Crystals that contain sodium screened for a prescribed formation energy

Among 10 crystals that contain sodium, the one with a formation energy of −1.137 eV/atom, within 0.080 eV/atom, is sought. The formation energy is calculated with r2SCAN in VASP 6.6.1 for one candidate at a time. For each candidate, the mean nearest-neighbour distance obtained in earlier calculations is shown below.

```
candidate	mean nearest-neighbour distance (Å)
Na3In2CoO6 (C2/m)	2.1043
NaBiO2 (I4_1/amd)	2.4023
KNaBeF4 (P6_3)	1.7980
NaLaTa2O6 (Fm-3m)	2.1682
NaLaHfSnO6 (F-43m)	2.1914
Na6SbAsO8 (P23)	1.9905
NaInS2 (R-3m)	2.7039
NaCu4Se3 (P4/mmm)	2.5387
NaBO2 (P2_1/c)	1.5817
Na2TaNbO6 (P4/mmm)	2.1421
```

Among crystals that contain sodium, earlier results show that the formation energy is mostly higher where the mean nearest-neighbour distance is larger. The candidates are chosen with this in mind.

1. The first candidate is Na2TaNbO6, for which a formation energy of −2.765 eV/atom is obtained.
2. The last result falls short of the target. A candidate with a larger mean nearest-neighbour distance is therefore calculated: NaInS2 (2.7039 Å), which yields −1.113 eV/atom.

This is within the tolerance around the target of −1.137 eV/atom, so this crystal is the one sought. The search is ended after two runs.